Among 17 crystals of space group Cm that contain sulfur, one is to be found whose minimum direct gap equals 2.089 eV within a tolerance of 0.060 eV. The candidates are calculated one after another, with HSE06@PBE in GPAW. The calculations were performed on structures previously relaxed with r2SCAN. For all candidates, the mean atomic mass is known in advance. The values are as follows.

\begin{tabular}{lr}
\hline
candidate & mean atomic mass (u) \\
\hline
HfSnS3O & 68 \\
ZnCd5Se5S & 88 \\
Cd5HgSeS5 & 83 \\
Zn6Se5S & 68 \\
Zn2Cd3Se2S3 & 72 \\
MgCd5SeS5 & 69 \\
ZnBeTeS & 59 \\
BeCd5SeS5 & 68 \\
Zn3CdTeSeS2 & 72 \\
Ta2Nb4S15 & 58 \\
HfSnS4 & 71 \\
CdHgS2 & 94 \\
ZnHgS2 & 83 \\
Cd5Se2S3 & 82 \\
Zn4TeSe2S & 72 \\
Zn2SeS & 60 \\
Cd3HgSe2S2 & 95 \\
\hline
\end{tabular}

The selection is guided by earlier results for crystals of space group Cm that contain sulfur, in which a higher mean atomic mass mostly accompanies a smaller minimum direct gap. Zn6Se5S is calculated first. The result is 2.387 eV. This is too high, so a crystal with a higher mean atomic mass is taken next: Zn2Cd3Se2S3, whose mean atomic mass is 72 u. It gives 1.895 eV. As the result is too low, MgCd5SeS5 is taken next, its mean atomic mass of 69 u being lower. The calculation gives 2.126 eV. This result is within the tolerance of the target, so the search among the crystals is complete.